**Matching a wanted mean nearest-neighbour distance for HfNb2N3 (P2/m) by adjusting the pressure**

Question: at which pressure does the mean nearest-neighbour distance of HfNb2N3 (P2/m) reach 2.2006 Å, within 0.0010 Å? We answer it with calculations using PBE in VASP. The available settings are 0, 5, 10 and 15 GPa. There are no runs at any other setting.

We start at 0 GPa. That gives 2.2110 Å.

We know that pressure usually brings the atoms closer together. With the current value too high, that points to 5 GPa, and the run there gives 2.2005 Å.

That is close enough to 2.2006 Å, within the tolerance, so the search ends after two runs.